## Matching a set ionisation energy among films with (11-20) faces

This search covers 14 films with (11-20) faces. It seeks an ionisation energy of 5.012 eV (tolerance 0.070 eV) and calculates it with PBEsol in the unnamed plane-wave code for one candidate at a time.

For each candidate, the band gap from earlier calculations is as follows.

| candidate | crystal structure | film | band gap (eV) |
|---|---|---|---|
| GeSnPb3C3(11-20) | P3m1 | 3.9 Å | 0.702 |
| GaAlP2(11-20) | R3m | 7.7 Å | 1.216 |
| Li2SnN2(11-20) | P-3m1 | 8.1 Å | 0.652 |
| ZnBeS2(11-20) | R3m | 5.4 Å | 2.243 |
| GaInAs2(11-20) | P3m1 | 10.3 Å | 0.928 |
| CdPbTe2(11-20) | R-3m | 4.5 Å | 1.013 |
| GaIn4Sb5(11-20) | R3m | 4.6 Å | 1.031 |
| Al2Ga2InSb5(11-20) | R3m | 4.4 Å | 1.160 |
| Ga2PN(11-20) | P3m1 | 3.5 Å | 2.280 |
| ZnSe(11-20) | R3m | 6.0 Å | 2.157 |
| SrBiSbO6(11-20) | P312 | 10.9 Å | 1.173 |
| ZnCdSe2(11-20) | R3m | 4.1 Å | 2.115 |
| GeSn5C4(11-20) | R3m | 7.5 Å | 0.411 |
| MgGaInO4(11-20) | R3m | 6.7 Å | 1.842 |

Earlier results show a pattern for films with (11-20) faces. Those with a larger band gap mostly also have a higher ionisation energy, which guides the next pick.

The search starts with CdPbTe2(11-20), which gives 4.926 eV.

The result falls short, so the search moves to a larger band gap: Al2Ga2InSb5(11-20) (1.160 eV) yields 4.954 eV.

The match to 5.012 eV identifies this crystal as the one sought. Two runs were made in all.